We want the maximum zone-centre phonon frequency without LO shift of AlInSbP (Pmm2) to be 379 cm⁻¹, within 2 cm⁻¹. The question is which biaxial strain in the (001) plane gives this. Calculations with revPBE+D3(BJ) in VASP answer it. Calculations are available only at -2, -1, 0, +1 and +2 %.

First, a run at 0 %. This gives 387 cm⁻¹.

The value is above the target. We do not yet know the direction. A second run at +2 % gives 371 cm⁻¹.

By a linear estimate, the target is reached at about +1.0 %. We take +1 %, the nearest setting. The run gives 379 cm⁻¹.

The result lies within the tolerance. We are done after three runs.